Setting the mean nearest-neighbour distance of ZnBe5O6 (Cm) by biaxial strain in the (001) plane

The target is a mean nearest-neighbour distance of 1.677 Å for ZnBe5O6 (Cm), within 0.001 Å. To find the biaxial strain in the (001) plane that gives it, runs with PBE in VASP were made. Only the following settings are available for the runs: -1, 0, +1 and +2 %.

The search begins at -1 %, which gives 1.664 Å.

So far the value is too low. Since stretching a crystal usually moves its atoms apart, the next setting lies on the side that corrects this, and +1 % gives 1.678 Å.

The target of 1.677 Å is met within the tolerance, and no further runs are needed.

By interpolation, the value of exactly 1.677 Å corresponds to about +0.86 %.